The search concerns 11 crystals of four elements. The aim is to find one with a formation energy of −2.653 eV/atom ± 0.100 eV/atom, calculating the candidates one at a time with MACE-MPA-0+D3(BJ) in MACE 0.3.16. Values of the mean nearest-neighbour distance from earlier calculations are given below for all candidates.

```
candidate    structure  mean nearest-neighbour distance (Å)
BaSrHf2O6        Fm-3m                               2.2478
Ti4Ni4Si3Ge      P-43m                               2.3849
AlGaInSb3         Imm2                               2.6854
Ta2InBiSe8          P2                               2.6244
RbLiNb2O6           R3                               2.0115
Zn3GaInO6          R3m                               1.9900
Zr2HfSiO8         C222                               1.9271
Li3TaNb2O9          Cm                               1.9196
BaZrAl2O6          R32                               2.0065
Al2HgSiO6        P-3m1                               1.8580
Ca2SnPbO6        Fm-3m                               2.2118
```

Earlier results for crystals of four elements show that those with a larger mean nearest-neighbour distance mostly have a higher formation energy. This guides the choice. The calculation for Zr2HfSiO8, the first candidate, yields −3.325 eV/atom. This is too low, so a crystal with a larger mean nearest-neighbour distance is next: RbLiNb2O6, with 2.0115 Å. It gives −2.581 eV/atom. The result matches the target of −2.653 eV/atom within the tolerance. This crystal is the one looked for.